### Density of NbN (WC type) as a function of pressure

The runs below seek the pressure at which NbN (WC type) has a density of 8.238 g/cm³, within 0.010 g/cm³. All of them were carried out with PBE in CP2K. The settings available for runs are 0, 4, 8 and 12 GPa, and each run uses exactly one of them.

The initial run is made at 0 GPa and gives 8.034 g/cm³. The result up to here was too low. Given that pressure raises the density, the appropriate next setting was 4 GPa, and it gave 8.136 g/cm³.

According to a linear estimate based on the last two runs, the target is reached at about 8.0 GPa. The nearest available setting is 8 GPa, where the result is 8.233 g/cm³. This is within the tolerance of the target, so the search ended here after three runs.